For Al3InN4 (I4/mmm), we want the strain along [001] under uniaxial stress at which its minimum direct gap equals 3.311 eV within 0.010 eV. Runs with PBEsol in VASP 6.6.1 settle this. Only the settings -1.2, 0, +1.2 and +2.4 % were available for the calculations.

The first run, at 0 %, gives 3.208 eV. The result falls short of the target, and one run gives no direction, so the next run is at +2.4 %. It gives 3.350 eV.

A linear estimate from the last two runs puts the target near +1.7 %, so we run at +1.2 %, the closest setting available, and get 3.279 eV. Between the neighbouring settings +1.2 % and +2.4 %, the result passes from one side of 3.311 eV to the other, yet neither value is within the tolerance. We therefore keep +1.2 %, which gives 3.279 eV. A straight line through the two results suggests that the target would be met at about +1.7 %.

To keep track of them, the runs are listed here in the same order in which they were done.

| strain (%) | minimum direct gap (eV) |
|---|---|
| 0 | 3.208 |
| 2.4 | 3.350 |
| 1.2 | 3.279 |